## Selecting among crystals that contain silicon by density

Calculations with PBE in VASP are used to search 14 crystals that contain silicon for one with a density of 6.2 g/cm³, within 0.2 g/cm³. Only one candidate is calculated at a time.

Below, each candidate is listed together with its known mean atomic mass.

| candidate | structure | mean atomic mass (u) |
|---|---|---|
| Si5GeSn2 | Cm | 56.3 |
| Si2Pb | C2/m | 87.8 |
| TaNiSi4 | F222 | 58.7 |
| Ni4SiGeO8 | F-43m | 33.1 |
| HfNi2Si2 | I4/mmm | 70.4 |
| Si3Ge2 | R3m | 45.9 |
| SiGe4SnN8 | R3m | 39.2 |
| PdRuSiGe | P4mm | 77.1 |
| Si3Bi4O12 | I-43d | 58.5 |
| ZrTi2WSi4 | Pmm2 | 60.4 |
| Si3Ge2C3 | P3m1 | 33.2 |
| NiIr2RuSi8 | P2/m | 64.1 |
| Al2Ga2SiO8 | C2/m | 26.9 |
| Zr2NbSiO8 | Cmmm | 36.0 |

Earlier results for crystals that contain silicon show a tendency for a higher mean atomic mass to go with a higher density, and this tendency guides the search. A first calculation is made for Zr2NbSiO8, giving 5.2 g/cm³. A value below the target calls for a crystal with a higher mean atomic mass. The choice falls on Si3Ge2 (45.9 u), which yields 3.5 g/cm³. The result for Si3Ge2 has moved away from the target, contrary to the rule of thumb, so the mean atomic mass is evidently not all that matters. The search is nevertheless continued. Since the result falls short of the target, the next candidate should have a higher mean atomic mass. PdRuSiGe is chosen (77.1 u), and 8.9 g/cm³ is obtained. Drawing a straight line through the two most recent results places the target near a mean atomic mass of 61.5 u. The candidate closest to this is ZrTi2WSi4 (60.4 u), which yields 6.3 g/cm³. This crystal is therefore the one sought, and the search is ended.